This search looks for the strain along [11-20] under uniaxial stress that gives Ta3Nb3V2N8 (P3m1) a density of 10.382 g/cm³, within 0.008 g/cm³. All runs use MACE-MPA-0 in MACE 0.3.16. The choice is limited to -3, -2, -1 and 0 %. Runs at other settings are not possible.

At 0 %, the first calculation gives 10.282 g/cm³.

Current value: too low. Since stretching a crystal usually lowers its density, the search moves toward −2 %. The run at −2 % gives 10.382 g/cm³. This lies within the tolerance. The search ends.